The question was at which strain along [11-20] under uniaxial stress the mean nearest-neighbour distance of CaTi4S8 (R-3m) reaches 2.475 Å, to within 0.001 Å. I've tried to answer it with PBE calculations in SIESTA. We can run at -2, -1, 0, +1 and +2 %, but not at anything in between or beyond those.

At 0 %, the starting point, the result was 2.470 Å. Because stretching a crystal usually moves its atoms apart, a value that is too low tells you which side of the range to search. I therefore went to +2 % and got 2.475 Å. That falls within the tolerance, so no further runs were needed.